Which of 11 crystals that contain nitrogen has a mean nearest-neighbour distance of 1.9944 Å, within 0.0100 Å? The mean nearest-neighbour distance is calculated for one candidate at a time with r2SCAN in GPAW 26.7.0. The mean atomic mass of each candidate is listed below. These values are already known.

```json
[
  {"candidate": "Cu2NF", "structure": "P-4m2", "mean atomic mass (u)": 40.0},
  {"candidate": "AlGa2N3", "structure": "P6_3mc", "mean atomic mass (u)": 34.7},
  {"candidate": "Ba2VPN4", "structure": "P4mm", "mean atomic mass (u)": 51.6},
  {"candidate": "ScAlN2", "structure": "P-4m2", "mean atomic mass (u)": 25.0},
  {"candidate": "Ta2Nb2CN3", "structure": "P4/mmm", "mean atomic mass (u)": 75.2},
  {"candidate": "HfVCN", "structure": "R3m", "mean atomic mass (u)": 63.9},
  {"candidate": "YScAl2N4", "structure": "P4mm", "mean atomic mass (u)": 30.5},
  {"candidate": "ZrHf3TiN5", "structure": "Imm2", "mean atomic mass (u)": 74.5},
  {"candidate": "Si3GeSn2N8", "structure": "Pm", "mean atomic mass (u)": 36.2},
  {"candidate": "ScInN2", "structure": "P3m1", "mean atomic mass (u)": 46.9},
  {"candidate": "AgSnN", "structure": "P6_3mc", "mean atomic mass (u)": 80.2}
]
```

In crystals that contain nitrogen, mean atomic mass and mean nearest-neighbour distance mostly rise together, according to earlier results. So a higher mean atomic mass points to a larger mean nearest-neighbour distance. This guides the choice. The first candidate is HfVCN. Its mean nearest-neighbour distance comes out at 2.1570 Å. The result lies above the target. Next is ScInN2, with a lower mean atomic mass of 46.9 u. It gives 2.1176 Å. The value is too high. So the next pick is YScAl2N4, whose mean atomic mass is lower, at 30.5 u. It gives 1.9874 Å. This crystal meets the target of 1.9944 Å. The search stops here.